This part concerns Ge (Ia-3). Using PBEsol calculations in GPAW 26.7.0, I search for the pressure at which its maximum zone-centre phonon frequency without LO shift is 268 cm⁻¹, give or take 1 cm⁻¹. I have set up calculations at 0, 1, 2, 3 and 4 GPa only. Settings between these values are not possible.

At 0 GPa I get 253 cm⁻¹. First run: extreme setting, value too low. Remaining settings lie on one side. Run at 1 GPa gives 260 cm⁻¹.

Fitting a line to the last two runs puts the target at about 2.1 GPa, so I went to 2 GPa as the nearest setting. It gives 267 cm⁻¹. Since this is within the tolerance, no further runs were needed.